Finding the biaxial strain in the (100) plane that gives WMoSe2S2 (Cm) the density we want

So, for WMoSe2S2 (Cm): which biaxial strain in the (100) plane brings its density to 7.632 g/cm³, to within 0.010 g/cm³? We'll work it out with LDA, using SIESTA. Keep in mind that the choices are -1, -0.5, 0, +0.5 and +1 %. We can't do a run at any other setting.

At 0 %, the result is 7.510 g/cm³.

The value so far is too low, and we know that stretching a crystal usually lowers its density. That points us to −1 %, which gives 7.625 g/cm³.

So we're within the tolerance, and that ends the search.